The question here is which biaxial strain in the (001) plane sets the mean nearest-neighbour distance of AlCu (C2/m) to 2.4561 Å, within 0.0007 Å, and we answer it with PBEsol calculations in VASP 6.6.1. The available settings are 0, +1, +2 and +3 %, and no others.

The first run, at 0 %, gives 2.4456 Å. The value so far is too low. Since stretching a crystal usually moves its atoms apart, the next run moves to +1 %, which gives 2.4510 Å.

A straight line through the two latest results crosses the target near +1.9 %. We therefore calculate at +2 %, the nearest setting, and get 2.4561 Å. This lies within the tolerance of the target, so the search ends.